# Matching a required formation energy within crystals that contain tantalum

Which of 10 crystals that contain tantalum has a formation energy of -2.6225 eV/atom, to within 0.1000 eV/atom? Each candidate is calculated in turn with PBEsol in Quantum ESPRESSO. For each candidate, the mean atomic mass is known in advance:

```
candidate   structure  mean atomic mass (u)
Ta2V3Si      P6_3/mmc                 90.47
TaNiSiGe       Pmn2_1                 85.09
TaNbVN3            P3                 61.14
TaVO5            I4mm                 44.56
TiTa2Mo2C5     I4/mmm                 66.17
TaVO4          P2_1/c                 49.31
Ta3NbC2        P2_1/m                109.96
TaO2           rutile                 70.98
TiTaCu2       Heusler                 88.98
Ta3Nb3Ga2        Pmm2                120.13
```

Among crystals that contain tantalum, a higher mean atomic mass has mostly gone with a higher formation energy in earlier results. The search uses this to pick the next candidate.

1. TiTaCu2 is tried first and gives 0.0756 eV/atom.
2. Too high, so TaVO4 is chosen next for its lower mean atomic mass of 49.31 u. Its result is -2.6716 eV/atom.

With this result the crystal sought has been found, and the search ends.